Among 9 crystals that contain tellurium, one with a minimum direct gap of 1.099 eV, within 0.030 eV, is sought. The minimum direct gap is obtained with rev-vdW-DF2 in Quantum ESPRESSO, one candidate per run. The following values of the mean nearest-neighbour distance come from earlier calculations on the candidates.

```
candidate     structure  mean nearest-neighbour distance (Å)
W2TeSe3            P3m1                                2.581
Mo2TeS3            P3m1                                2.473
GeSnBi4Te8         C2/m                                3.068
Ge4TeSeS2            Cm                                2.523
GeTe           wurtzite                                2.818
Mo3TeSe5             Cm                                2.556
ScGe2BiTe5         P3m1                                2.949
Sc6Sn3Te11Se         Cm                                2.910
SnPbTeSe            R3m                                3.085
```

The candidates are crystals that contain tellurium. For such crystals that contain tellurium, earlier results link a larger mean nearest-neighbour distance with a smaller minimum direct gap in most cases. The choice relies on this link.

Mo3TeSe5 is calculated first and gives 1.261 eV. The value exceeds the target, so the search moves to a larger mean nearest-neighbour distance. W2TeSe3, at 2.581 Å, gives 1.117 eV. With this result the target of 1.099 eV is met, and the search stops after two runs.